For NbCo2 (cubic Laves), we search for the biaxial strain in the (111) plane that brings the density to 9.154 g/cm³. A result within 0.010 g/cm³ counts as a match. The method is PET-OMat-S, and the program is UPET. Only the following settings are possible for the runs: -1, -0.5, 0, +0.5 and +1 %.

The first result, at 0 %, is 9.225 g/cm³. It is known that stretching a crystal usually lowers its density. The current value is too high, so the next setting was +0.5 %. This run gave 9.160 g/cm³. So the target of 9.154 g/cm³ is met within the tolerance. It took two runs.